**Finding the pressure that gives TaVSe5 (I4mm) the volume per atom I want**

Which pressure brings the volume per atom of TaVSe5 (I4mm) to 36.96 Å³, within 0.20 Å³, can be answered with PBE calculations in SIESTA 5.4.2, and that is what was done here. Keep in mind that the available settings are limited to 1, 2, 3 and 4 GPa.

The first run, at 3 GPa, gives 34.98 Å³. The value so far is too low, and since pressure lowers the volume per atom, the next setting to try is 1 GPa, which gives 36.94 Å³. This is close enough to the target of 36.96 Å³, and the search ends after two runs.